Using SevenNet 0.13.0 with SevenNet-0+D3(BJ), 9 crystals that contain gallium are screened one at a time for a Young's modulus of 38 GPa, within 5 GPa. Earlier calculations give the formation energy for every candidate, as listed below.

| candidate | structure | formation energy (eV/atom) |
|---|---|---|
| AlGaCu2O4 | C2/m | -1.749 |
| Ga2BiSbTe6 | Pm | -0.217 |
| Lu2AlGaO6 | Cm | -3.021 |
| AlGa3B2P6 | Pm | -0.281 |
| Ga4TeSeS2 | R3m | -0.544 |
| AlGaSbAs | Cm | -0.235 |
| ScGa6InN8 | R-3m | -0.404 |
| AlGaS3 | Cm | -0.934 |
| Ga2Tl2TeSe3 | P3m1 | -0.274 |

Earlier results for crystals that contain gallium show that those with a higher formation energy mostly have a lower Young's modulus. This guides the choice of candidates. Starting with Ga2BiSbTe6 gives a Young's modulus of 25 GPa. With the result too low, the search moves to ScGa6InN8, whose formation energy is -0.404 eV/atom, a lower value. It yields 223 GPa. A straight line through the last two results puts the target at a formation energy of about -0.229 eV/atom. Of the remaining candidates, AlGaSbAs comes nearest (-0.235 eV/atom), and it gives 53 GPa. Search status: closed without a match. Based on the results so far and the rule guiding the search, the wanted crystal should have a formation energy between -0.235 eV/atom and -0.217 eV/atom. None of the untried candidates falls in that range. The closest result was that of Ga2BiSbTe6, at 25 GPa.